The question to be answered is at which biaxial strain in the (001) plane the density of Sn4PbSe5 (I4/mmm) reaches 6.803 g/cm³, within 0.020 g/cm³. It is answered by calculations with PBEsol in VASP. The settings at which a calculation may be performed are restricted to -1.6, -0.8, 0, +0.8 and +1.6 %.

A first run is made at +0.8 %, and a value of 6.599 g/cm³ is obtained.

It is known that stretching a crystal usually lowers its density. With the current value too low, the setting is therefore moved to -0.8 %, and 6.796 g/cm³ is obtained.

This value is accepted, as it lies within the tolerance of the target.